This search looked among 13 crystals of space group P-43m that contain tellurium for one with a Young's modulus of 21.5 GPa, within 2.0 GPa, calculating one candidate after another with PET-OMAD-S in UPET.

For each candidate the mean nearest-neighbour distance was known from earlier calculations, as listed in the following table.

| candidate | mean nearest-neighbour distance (Å) |
|---|---|
| Mg3ZnTe4 | 2.7021 |
| Na2Cd3Te4 | 2.8936 |
| Be3HgTe4 | 2.5047 |
| Li3VTe4 | 2.5902 |
| Zn4Te3Se | 2.5346 |
| Cs4SnTe4 | 3.1879 |
| Zn4TeO3 | 2.0981 |
| ZnBe3Te4 | 2.4677 |
| Hg4TeSe3 | 2.6854 |
| Cd4Te3Se | 2.7186 |
| SrLi3GaTe4 | 2.7630 |
| Cd4Te3S | 2.6555 |
| ZnHg3Te4 | 2.7145 |

Among crystals of space group P-43m that contain tellurium, earlier results had shown that the Young's modulus was mostly lower where the mean nearest-neighbour distance was larger. The candidates were picked with this in mind.

First, ZnHg3Te4 was calculated: 37.2 GPa. This was too high, so a crystal with a larger mean nearest-neighbour distance came next: Na2Cd3Te4, whose mean nearest-neighbour distance was 2.8936 Å. It gave 20.7 GPa. That result was within the tolerance, and the search among the crystals ended with this one.